At which biaxial strain in the (001) plane does Zn2SeS (P-4m2) reach a density of 4.65 g/cm³, within 0.01 g/cm³? We answer this with CHGNet 0.3.0 calculations in the chgnet package. Only the settings -1, 0, +1 and +2 % are available for runs.

First, at 0 %: 4.61 g/cm³.

So far the result is too low. Given that stretching a crystal usually lowers its density, -1 % is the natural next step, and it gives 4.64 g/cm³. That is close enough to the target of 4.65 g/cm³, and the search stops here.